## Ga2O3 (R-3c): determination of the pressure that yields a specified density

At which pressure does Ga2O3 (R-3c) attain a density of 6.10 g/cm³, within 0.01 g/cm³? The question was addressed by a series of GFN1-xTB calculations in tblite. Of all conceivable settings, runs are possible only at 0, 1.5, 3 and 6 GPa.

At 0 GPa, the first calculation yielded 5.97 g/cm³. Because pressure raises the density, a result that is too low indicates on which side the next setting lies. 3 GPa was therefore run, giving 6.10 g/cm³. This is within the tolerance of the target, and the search was ended after two runs.